## Adjusting strain along [001] under uniaxial stress to reach a target transverse strain for KNaZn2F6 (Fm-3m)

The aim is to find the strain along [001] under uniaxial stress at which the transverse strain of KNaZn2F6 (Fm-3m) reaches 0.4 %, within 0.1 %. This is determined with SevenNet-l3i5 calculations in SevenNet. Runs are available at -3, -1.5, +1.5 and +3 % and at no intermediate or further settings.

At +1.5 %, the first calculation gives -0.4 %. Because a crystal that is stretched in one direction usually shrinks across it, a value that is too low indicates which side to search. The next setting was -3 %, and the result was 0.8 %. From the last two runs, a linear estimate gives roughly -1.5 %. The next run is therefore at -1.5 %, the nearest possible setting, and gives 0.4 %. This meets the target within the tolerance. The search stops here, with three runs made in total.